Searching among crystals of three elements for a target volume per atom

Which of these 13 crystals of three elements has a volume per atom of 16.9 Å³, within 0.5 Å³? To answer that, the candidates were calculated one at a time with PBEsol in the unnamed plane-wave code. The table below gives the mean atomic mass of each candidate, which was known in advance.

\begin{tabular}{lrr}
\hline
candidate & structure & mean atomic mass (u) \\
\hline
LuMoO4 & Cmmm & 55.8 \\
NiSnSb & Pmn2\_1 & 99.7 \\
Si6GeC5 & P31m & 25.1 \\
Ni3Cu3Sn2 & Pmm2 & 75.5 \\
Al2RhRu & P4/mmm & 64.5 \\
TaInSe4 & Cmmm & 101.9 \\
CoCuGe2 & Pmn2\_1 & 66.9 \\
GaAlAs2 & Pmn2\_1 & 61.6 \\
CdSiN2 & Pna2\_1 & 42.1 \\
BeInN & P2\_1/c & 45.9 \\
RbLuTe2 & I4/mcm & 128.9 \\
ScNbMo2 & P2/m & 82.4 \\
Hf2V4C5 & R-3m & 56.4 \\
\hline
\end{tabular}

For crystals of three elements, earlier results suggest a trend: the mean atomic mass and the volume per atom tend to rise together, so those with a higher mean atomic mass mostly have a larger volume per atom. This guides which one to pick.

I started with Hf2V4C5, which gives 11.2 Å³.

The result is below the target. I therefore moved to a crystal with a higher mean atomic mass, namely Ni3Cu3Sn2 (75.5 u), which gives 13.0 Å³.

A linear estimate from the last two runs gives a mean atomic mass of roughly 116.9 u. The nearest crystal still available is RbLuTe2 (128.9 u), with a result of 36.9 Å³.

From a linear estimate based on the last two results, a mean atomic mass of about 84.2 u is needed. Among the remaining crystals ScNbMo2, at 82.4 u, is nearest to that. It gives 16.8 Å³.

This crystal is the answer, since its result is within the tolerance of the target.